Locating a target band gap among crystals that contain phosphorus

Which of 10 crystals that contain phosphorus has a band gap of 1.19 eV, within 0.06 eV, was determined by calculating the band gap of the candidates one by one with LDA in GPAW. Prior to these calculations, all structures were relaxed at the PBEsol level. The candidates are listed below together with their known mean atomic mass.

```
candidate    structure  mean atomic mass (u)
Al2In2As3P        Fmm2                    67
AlGa2InAsP3         Pm                    56
GaInSbP           P3m1                    84
ScB2P3            Cmcm                    27
Al6AsP5           P3m1                    33
Ga4SbAs2P           Pm                    73
Al8As5P3            Pm                    43
Mn2CuAgP2         Pmm2                    57
GaAlP2            P3m1                    40
P2O5              Fdd2                    20
```

For crystals that contain phosphorus, earlier results indicate that the band gap is mostly smaller when the mean atomic mass is higher. This relation was applied in selecting the candidates.

The first candidate was Mn2CuAgP2, for which a band gap of 0.00 eV was obtained.

The result lay below the target. Accordingly, a candidate with a lower mean atomic mass was selected, namely GaAlP2 (40 u), which gave 1.39 eV.

Fitting a straight line to the last two results pointed to a mean atomic mass of about 42 u. Next was Al8As5P3, with 43 u, the nearest available. Result: 1.20 eV.

With this value, the crystal sought was found, and no further candidates were examined.